For 12 crystals of four elements, the question is which one has a maximum instantaneous d-shell moment of 0.506 μB, give or take 0.100 μB. The maximum instantaneous d-shell moment of each candidate is calculated in turn with PBEsol+DMFT in w2dynamics. All structures were first relaxed with r2SCAN, and these relaxed structures were used here. DMFT describes the paramagnet at 600 K.

From earlier calculations, the candidates have the following values of the maximum lasting d-shell moment.

| candidate | max. lasting moment of a d shell (μB) |
|---|---|
| ZrMo3CN3 (P3m1) | 0.10 |
| AlGaFe2Co4 (P4/mmm) | 2.59 |
| NaLuRhSb (P-43m) | 0.06 |
| ZrNbCN (R3m) | 0.08 |
| ZrHfVN3 (P3m1) | 1.76 |
| SrTiNiAs2 (I-4m2) | 0.09 |
| Sr2CuSO2 (Immm) | 0.02 |
| Mn2CdSe2S (Imm2) | 4.81 |
| ZnAlFe2Co4 (P4/nmm) | 2.51 |
| Sr2CuS2O (Immm) | 0.01 |
| Mn2AlCo4Ge (P4/mmm) | 3.37 |
| VMnGaNi (F-43m) | 0.52 |

For crystals of four elements, earlier results suggest that the maximum instantaneous d-shell moment is mostly larger where the maximum lasting d-shell moment is larger. Candidates are chosen with this in mind.

For ZrHfVN3, the first candidate, the result is 2.324 μB.

With the result too high, Sr2CuS2O follows, having a smaller maximum lasting d-shell moment of 0.01 μB. It gives 0.407 μB.

Here the search is complete. This is the crystal that matches 0.506 μB.